## A search among crystals of space group P4/mmm for a given mean nearest-neighbour distance

The task is to find, among 11 crystals of space group P4/mmm, a crystal with a mean nearest-neighbour distance of 2.874 Å, within 0.030 Å. Candidates are calculated one at a time with r2SCAN+rVV10 in VASP 6.6.1.

Each candidate is listed below with its mean atomic mass, which is already known.

```
candidate,mean atomic mass (u)
ZrTiPb2O6,65
NiRu,80
Al2PN,25
SrTi2PbO6,49
Al2AsN,36
LaLuAl2O6,46
AlAg,67
Sn2TeSe,111
Sr2HfRuO6,55
InAlN2,42
NbCo2Pt,101
```

The choice of candidates follows a trend seen in earlier results for crystals of space group P4/mmm, where a higher mean atomic mass mostly goes with a larger mean nearest-neighbour distance. The calculation for LaLuAl2O6, chosen first, gives a mean nearest-neighbour distance of 1.996 Å. Since the value falls short of the target, a crystal with a higher mean atomic mass is chosen next. This is Sn2TeSe, at 111 u, which gives 3.081 Å. A linear estimate based on the last two results points to a mean atomic mass of about 99 u, and NbCo2Pt, the nearest remaining candidate at 101 u, yields 2.632 Å. The search ends without a match. From the results so far and the rule that guided the search, the wanted crystal should have a mean atomic mass between 101 u and 111 u, but none of the untried candidates lies in that interval. The closest result was that of Sn2TeSe, at 3.081 Å.